We look among 8 crystals of space group P31m that contain arsenic for a density of 4.86 g/cm³, within 0.10 g/cm³. The density is computed for a single candidate at a time, using PBEsol in the unnamed code. The mean atomic mass of every candidate is already known. The table lists it.

```
candidate,mean atomic mass (u)
Al6AsN5,25.57
Al6Sb3As2P,59.00
B6AsN5,17.48
Al6Sb3AsP2,55.34
Al2Ga3InAs6,68.96
Ga6AsN5,46.94
In6AsN5,69.49
In6Sb2AsP3,91.69
```

Earlier results give a useful hint, at least for crystals of space group P31m that contain arsenic. The mean atomic masses and densities mostly move together. So a candidate with a higher mean atomic mass likely has a higher density.

For Al6Sb3AsP2, the first candidate, the density is 3.68 g/cm³.

To bring the value up, we need a higher mean atomic mass. In6AsN5 has 69.49 u and gives 6.75 g/cm³.

A linear estimate points to a mean atomic mass near 60.78 u. The nearest remaining candidate is Al6Sb3As2P, with 59.00 u. Its result is 3.85 g/cm³.

Draw a straight line through the last two points. It reaches the target at a mean atomic mass of roughly 62.65 u. Al2Ga3InAs6, at 68.96 u, is the closest match left. It gives 4.86 g/cm³.

This crystal is the one that was sought, and the search stops.